Which of 14 crystals of two elements has a maximum zone-centre phonon frequency without LO shift of 161.72 cm⁻¹, within 20.00 cm⁻¹? Candidates were calculated one at a time with SevenNet-0 in SevenNet.

Values of the mean nearest-neighbour distance from earlier calculations are given below for all candidates.

```
candidate     structure  mean nearest-neighbour distance (Å)
Si3Sb4             P6_3                               2.6252
NiO           rock salt                               2.1113
CrPt3        Cu3Au type                               2.7719
SnO2               Pbcn                               2.0661
WMo6                R-3                               2.7334
Zr3Tl             Pm-3n                               2.9291
Rb2Te      antifluorite                               3.7299
CoCu7             P-6m2                               2.3688
WO3              P6/mmm                               1.9329
RhW             WC type                               2.7481
Pt2Sb3         P6_3/mmc                               2.7787
CuPd          CsCl type                               2.6116
NiF2             rutile                               2.0256
VSi2             I4/mmm                               2.5526
```

Previous results for crystals of two elements indicated that the maximum zone-centre phonon frequency without LO shift mostly fell as the mean nearest-neighbour distance rose, those with a larger mean nearest-neighbour distance having a lower maximum zone-centre phonon frequency without LO shift. The search followed this. SnO2 came first and gave a maximum zone-centre phonon frequency without LO shift of 691.15 cm⁻¹. The value was above the target. A larger mean nearest-neighbour distance was needed, and Zr3Tl, at 2.9291 Å, gave 171.96 cm⁻¹. This one fell within the tolerance and was taken as the result of the search for 161.72 cm⁻¹.